In this example, the question is at which share of Te replaced by Se the volume per atom of GeTe (R3m) reaches 22.1 Å³, within 0.2 Å³. To answer it, we run calculations with PET-OMAD-S in UPET. Keep in mind that runs can only be done at the following settings: 0, 25, 50, 75 and 100 %.

The first calculation, at 25 %, gives 25.5 Å³. Too high so far. One run is not enough to tell the direction, so the next calculation is at 50 %, giving 24.7 Å³. We are moving the right way but have not arrived. A run further on, at 75 %, gives 23.5 Å³. Right direction, not far enough. So the next setting is 100 %, and the result is 22.0 Å³. Here the result matches the target of 22.1 Å³ within the tolerance, and the search ends. An interpolation between the runs suggests that exactly 22.1 Å³ lies at about 98.3 %.

For reference, here are all the runs from this walkthrough, listed in the order they were carried out.

| share replaced (%) | volume per atom (Å³) |
|---|---|
| 25 | 25.5 |
| 50 | 24.7 |
| 75 | 23.5 |
| 100 | 22.0 |